For CsBr (rock salt), the pressure is sought at which the density comes to 3.908 g/cm³ (within 0.030 g/cm³). Calculations with SCAN in VASP were used for this. It should be kept in mind that calculations are possible at 0, 1, 2 and 3 GPa and at no other settings.

The first run, at 0 GPa, gives 3.657 g/cm³. The value so far is too low. Since pressure raises the density, the next run uses 2 GPa, which gives 4.099 g/cm³.

A linear estimate from the last two runs puts the target at about 1.1 GPa. The closest setting available, 1 GPa, was used and gives 3.905 g/cm³. This meets the target: at 1 GPa, 3.905 g/cm³ is obtained, after three runs in total.

Each of the runs discussed above is collected in the table that follows, ordered as they were run.

| pressure (GPa) | density (g/cm³) |
|---|---|
| 0 | 3.657 |
| 2 | 4.099 |
| 1 | 3.905 |